For K4NaCl5 (C2/m), the band gap should be 4.848 eV, within 0.009 eV. Which biaxial strain in the (001) plane gives this? PBE calculations in CP2K 2026.2 are used to find out. Runs are possible only at -2, -1, 0, +1 and +2 %.

First run: 0 %. Result: 4.976 eV. Too high. One point cannot show the direction. We try -1 % and get 5.006 eV. Wrong direction. The next run is at +1 %, on the other side. It gives 4.911 eV. Draw a straight line through the last two results. It meets the target near +2.3 %. So the next run is at +2 %, which gives 4.846 eV. The search ends here. At +2 %, the value is 4.846 eV, within the tolerance.

All runs described above are listed here in order.

\begin{tabular}{lr}
\hline
strain (\%) & band gap (eV) \\
\hline
0 & 4.976 \\
-1 & 5.006 \\
1 & 4.911 \\
2 & 4.846 \\
\hline
\end{tabular}